**Finding a crystal of chosen band gap among crystals of two elements**

Target: a band gap of 7.544 eV, within 0.080 eV, among 13 crystals of two elements. Each candidate is calculated in turn using HSE06+D3 in VASP 6.6.1. Below is the mean nearest-neighbour distance of each candidate, taken from earlier calculations.

| candidate | mean nearest-neighbour distance (Å) |
|---|---|
| CO (Pnma) | 1.13 |
| HgO (Pnma) | 2.03 |
| GaS (P6_3/mmc) | 2.33 |
| WS2 (P6_3/mmc) | 2.39 |
| Sb2Se3 (Pnma) | 2.62 |
| SiTe2 (Ibam) | 2.51 |
| In2Se3 (P-3m1) | 2.69 |
| GaSe (P-6m2) | 2.45 |
| GeSe2 (P2_1/c) | 2.36 |
| ZrS3 (P2_1/m) | 2.32 |
| Sb2Te3 (R-3m) | 3.01 |
| ZnSe (P6_222) | 2.49 |
| P2Se3 (P2_1/c) | 2.27 |

Among crystals of two elements, a larger mean nearest-neighbour distance has mostly gone with a smaller band gap in earlier results. The choice follows this.

Candidate one is GaS: 2.549 eV.

As the value is below the target, CO is chosen next for its smaller mean nearest-neighbour distance of 1.13 Å. It yields 7.573 eV.

That matches the target of 7.544 eV within the tolerance, so this is the crystal looked for, found after two runs.